Searching films with (11-20) faces for a chosen surface energy

The goal was to find, among 12 films with (11-20) faces, a crystal with a surface energy of 0.276 J/m², give or take 0.030 J/m². Candidates were calculated one by one with PET-OMat-S+D3(BJ) in UPET 0.3.1. The table below shows the mean nearest-neighbour distance for every candidate, taken from earlier calculations.

\begin{tabular}{lrrr}
\hline
candidate & crystal structure & film & mean nearest-neighbour distance (Å) \\
\hline
ZnCd3Te2Se2(11-20) & P3m1 & 11.1 Å & 2.624 \\
Al2Ga3P5(11-20) & R3m & 3.9 Å & 2.306 \\
ZnTe(11-20) & wurtzite & 12.8 Å & 2.610 \\
Y3AlN4(11-20) & R-3m & 8.3 Å & 2.174 \\
Zn3Cd2SeS4(11-20) & R3m & 8.0 Å & 2.366 \\
Mg3HgTe2S2(11-20) & P3m1 & 8.6 Å & 2.517 \\
Zn2CdSeS2(11-20) & P3m1 & 7.9 Å & 2.357 \\
InAgAsI(11-20) & R3m & 4.3 Å & 2.604 \\
ZnHg4Te5(11-20) & R3m & 9.1 Å & 2.734 \\
Al2AsP(11-20) & R3m & 9.9 Å & 2.365 \\
ZnHgS2(11-20) & P3m1 & 5.9 Å & 2.341 \\
Zn2SeS(11-20) & P3m1 & 3.9 Å & 2.301 \\
\hline
\end{tabular}

Earlier results for films with (11-20) faces showed that those with a larger mean nearest-neighbour distance mostly had a lower surface energy, and this guided the choice.

1. First came Y3AlN4(11-20), and its surface energy turned out to be 2.303 J/m².
2. With the result too high, the next pick was ZnHg4Te5(11-20), whose mean nearest-neighbour distance was larger at 2.734 Å. It gave 0.268 J/m².

The match was close enough to 0.276 J/m², and the search among the crystals ended with this one.